Target for ZnSe (zinc blende): band gap of 1.61 eV, tolerance 0.02 eV. The setting varied is isotropic strain. Calculations use r2SCAN in the unnamed plane-wave code. Runs are possible only at 0, +0.5, +1, +1.5, +2, +2.5 and +3 %.

The first calculation, at +3 %, returns 1.50 eV. Starting at an end of the range gave a value that was too low. That leaves settings on one side only. The next run uses +2 % and gives 1.62 eV. That meets the target of 1.61 eV within tolerance. Search closed after two runs. Interpolated setting for exactly 1.61 eV: about +2.083 %.